Using PET-OMat-S in UPET, I calculate the Debye temperature of 9 crystals of two elements one at a time until one reaches 309.16 K within 20.00 K.

The candidates and their known mean atomic mass are as follows.

| candidate | mean atomic mass (u) |
|---|---|
| NiPd (WC type) | 82.56 |
| Cr3Si (Fm-3m) | 46.02 |
| Y2O3 (P-4m2) | 45.16 |
| MoN (NiAs type) | 54.98 |
| ZrTa (Cmmm) | 136.09 |
| PbBi (rock salt) | 208.09 |
| Ni2W3 (Immm) | 133.78 |
| Ni3Pt (Cu3Au type) | 92.79 |
| La3In (Cu3Au type) | 132.89 |

Earlier results for crystals of two elements show that those with a higher mean atomic mass mostly have a smaller value of Debye temperature. I use this to choose the next candidate.

The search begins with La3In. Its Debye temperature is 159.14 K.

That is too low, so I take a crystal with a lower mean atomic mass next: NiPd, whose mean atomic mass is 82.56 u. It gives 326.95 K.

This is the crystal I was looking for, so the search ends here.